For AlBN2 (P3m1), we look for the biaxial strain in the (0001) plane that brings the band gap to 3.196 eV, to within 0.040 eV, using PBEsol calculations in FLEUR. Runs can be done only at -4.5, -3, -1.5 and 0 %, and at no other settings.

First up is -3 %, giving 3.519 eV. The value is too high so far. One run is not enough to tell which direction helps, so we try -1.5 % next, which gives 3.793 eV.

A linear estimate from the last two runs points to about -4.8 %. The closest setting we can use is -4.5 %, and it gives 3.211 eV. That is within tolerance of the target, so the search stops here after three runs.